For Hf2TiMoSi4 (Pm), the biaxial strain in the (001) plane was sought at which the volume per atom equals 15.71 Å³, within 0.02 Å³. The answer was obtained from SevenNet-l3i5 calculations in SevenNet. The answer has to be looked for among -2, -1, 0, +1 and +2 %, since runs are possible at these settings only.

First, a run at +2 % was made, giving 16.05 Å³. Because the result so far was too high and stretching a crystal usually gives it more volume, +1 % was chosen next. It gave 15.94 Å³.

A straight line through the last two results gives about -1.1 % for the target. The nearest available setting is -1 %, which gave 15.70 Å³. The tolerance is met by this value, so the search was concluded.